Calculations with r2SCAN in VASP are used to find the biaxial strain in the (100) plane at which the mean nearest-neighbour distance of InAlN2 (Cm) equals 1.976 Å within 0.001 Å. The choice is limited to -1.2, 0, +1.2 and +2.4 %, since calculations are possible at these settings and at no others.

The search begins at +1.2 %, with a result of 1.967 Å. It is known that stretching a crystal usually moves its atoms apart. Because the current value is too low, the next run used +2.4 % and obtained 1.976 Å. Since the result is within the tolerance, the search ends.